One candidate at a time, vdW-DF2 calculations in SIESTA 5.4.2 give the Fermi velocity of 13 crystals that contain titanium, with the aim of reaching 7.075 ×10⁵ m/s within 0.100 ×10⁵ m/s. Before these calculations, the structures were relaxed with PBEsol.

The mean atomic mass of each candidate is already known and is listed below.

| candidate | structure | mean atomic mass (u) |
|---|---|---|
| HfTiGe2 | Amm2 | 93 |
| TiCu | P4/nmm | 56 |
| TiAl2Ag | P-6m2 | 52 |
| TiAgPt2 | P-6m2 | 136 |
| TiNbSiC | R3m | 45 |
| ZrTiN2 | P4/mmm | 42 |
| TiNbSi2 | Immm | 49 |
| TiCo | P4/nmm | 53 |
| TiAg | P4/nmm | 78 |
| ZrTiN2 | R-3m | 42 |
| TiGa2Ag | P-6m2 | 74 |
| TiGe | P4/nmm | 60 |
| TiTa2 | P-3m1 | 137 |

Since earlier results for crystals that contain titanium show that those with a higher mean atomic mass mostly have a lower Fermi velocity, the mean atomic mass of each candidate offered a guide to where its Fermi velocity would lie.

The first candidate is TiGa2Ag, and its Fermi velocity comes out as 3.622 ×10⁵ m/s.

The result is too low. Turning to a lower mean atomic mass, the next candidate is ZrTiN2 (P4/mmm) (42 u), which gives 7.007 ×10⁵ m/s.

This crystal is the one that was looked for, and the search ends after two runs.